Determination of the strain along [110] under uniaxial stress at which Al4SbAsP2 (P-42m) attains a target maximum zone-centre phonon frequency without LO shift

The aim was to find the strain along [110] under uniaxial stress for which the maximum zone-centre phonon frequency without LO shift of Al4SbAsP2 (P-42m) equals 392.2 cm⁻¹ to within 0.5 cm⁻¹. To this end, PBE calculations were run with VASP. Only the settings -3.6, -2.4, -1.2 and 0 % can be used for the runs.

The starting point was -2.4 %, for which 395.6 cm⁻¹ was found. With the value above the target and only one run available, a second point was required. At -3.6 %, 400.6 cm⁻¹ was obtained. A linear estimate from the two most recent runs gives about -1.6 %. Since -1.2 % is the nearest available setting, it was used. The result was 392.1 cm⁻¹. The search was concluded at -1.2 %, where 392.1 cm⁻¹ meets the target of 392.2 cm⁻¹. Altogether, three runs were needed.

In the table below, each run described above is given in the order of execution.

| strain (%) | max. phonon at Γ, no LO shift (cm⁻¹) |
|---|---|
| -2.4 | 395.6 |
| -3.6 | 400.6 |
| -1.2 | 392.1 |